### Setting the mean nearest-neighbour distance of GaIn2Sb3 (Imm2) by adjustment of strain along [100] under uniaxial stress

For GaIn2Sb3 (Imm2), the strain along [100] under uniaxial stress is varied until the calculated mean nearest-neighbour distance equals 2.7210 Å within 0.0006 Å. All runs use PBEsol in VASP 6.6.1. Calculations are available only at the following settings: 0, +1.2, +2.4 and +3.6 %.

At 0 %, the initial run gives 2.7092 Å. The value so far is too low. Since stretching a crystal usually moves its atoms apart, the next run uses +2.4 %, which gives 2.7182 Å. A linear estimate from the last two runs places the target near +3.1 %. The run is therefore made at +3.6 %, the closest available setting, and gives 2.7207 Å. This meets the tolerance, and the search is complete after three runs.